Setting the maximum zone-centre phonon frequency without LO shift of LuVO4 (I4_1/amd) through the strain along [001] under uniaxial stress

The maximum zone-centre phonon frequency without LO shift of LuVO4 (I4_1/amd) is to be brought to 874.1 cm⁻¹, within 0.5 cm⁻¹. The required strain along [001] under uniaxial stress is found by runs with PET-OMat-S, done in UPET. Runs are possible only at 0, +1.5, +3 and +4.5 %.

First, 0 % is tried. It gives 878.4 cm⁻¹. Too high a value was returned by the first run. That run had been made at an extreme setting. For this reason the remaining candidates all lie on one side, and +1.5 % is taken next. The result is 874.0 cm⁻¹.

The tolerance is met, so no further runs are needed. An interpolation between the runs places exactly 874.1 cm⁻¹ at about +1.47 %.